The goal is a mean nearest-neighbour distance of 2.544 Å for MoTeS (single layer), within 0.006 Å. We change the share of S replaced by Se and calculate the mean nearest-neighbour distance with Stillinger-Weber, using LAMMPS. Only the settings 0, 33.3, 66.7 and 100 % can be used for the runs.

At 66.7 %, the first run gives 2.554 Å. Too high. With only one run, the direction is unknown. So we try 0 % next and get 2.500 Å. Between 0 % and 66.7 % the target must be crossed. So the next run is at 33.3 %. This gives 2.526 Å. The search ends without a match. The results for 33.3 % and 66.7 % enclose 2.544 Å, but both miss the tolerance. We report 66.7 %, which gives 2.554 Å. A straight line between the two points gives roughly 55 %.